The search covers 10 crystals of space group P3m1 that contain carbon for a shear modulus of 95.08 GPa ± 4.00 GPa. Each candidate is calculated separately with MACE-MPA-0 in MACE. The table lists the formation energy of every candidate, taken from earlier calculations.

```
candidate    formation energy (eV/atom)
Hf3Ta3Al2C4                     -0.7058
HfTaNbC3                        -0.7746
V4GeSnC4                         0.1424
ZrNbWC3                         -0.4602
TaNbC                           -0.5845
Ti3V3Al2C4                      -0.6754
HfV5CN5                         -0.8753
TaCrWC                           0.0259
Al2CS                           -0.5480
TiVC                            -0.5573
```

The choice is guided by earlier results for crystals of space group P3m1 that contain carbon: where the formation energy is higher, the shear modulus is mostly lower. Starting with V4GeSnC4, the calculated shear modulus is 30.72 GPa. The result is below target. Next is ZrNbWC3, with a lower formation energy of -0.4602 eV/atom, giving 164.27 GPa. To bring the value down, TaCrWC (formation energy 0.0259 eV/atom, so higher) is tried: 69.92 GPa. The search rule, applied to the data collected, narrows the required formation energy to between -0.4602 eV/atom and 0.0259 eV/atom. None of the candidates still untested lies inside these limits. TaCrWC came closest, with 69.92 GPa. The search is therefore stopped without a crystal that meets the target of 95.08 GPa.